We searched for the share of Li replaced by Na that brought the lattice parameter b of LiGe2N3 (Cmc2_1) to 5.722 Å, to within 0.010 Å, using PET-OMat-S calculations in UPET 0.3.1. Only a fixed set of settings was available for the simulations: 0, 25, 50, 75 and 100 %.

A first calculation at 75 % yielded 5.786 Å. That was too high, and a single run could not show which way to go, so a second run followed at 50 %. It gave 5.723 Å. This matched 5.722 Å closely enough, and the search was complete.